# Setting pressure to reach a chosen volume per atom in Ge2Sn2SeS7 (P3m1)

The aim is to find the pressure at which Ge2Sn2SeS7 (P3m1) attains a volume per atom of 18.32 Å³ (tolerance 0.10 Å³). Calculations with PBE+D3(BJ) in VASP are used to answer this. The runs were restricted to 0, 2, 4 and 8 GPa, and no other settings can be evaluated.

The search begins at 0 GPa, which gives 21.26 Å³. At this stage the result is too high. It is known that pressure lowers the volume per atom. The search therefore moves to 2 GPa, where the value is 20.14 Å³.

A linear estimate from the last two results places the target near 5.2 GPa. At 4 GPa, the closest setting available, the value is 19.40 Å³. The straight line through the previous two results meets the target at about 6.9 GPa. Taking the nearest available setting, 8 GPa, the value obtained is 18.36 Å³. The value is sufficiently close to the target of 18.32 Å³, and the search is complete after four runs.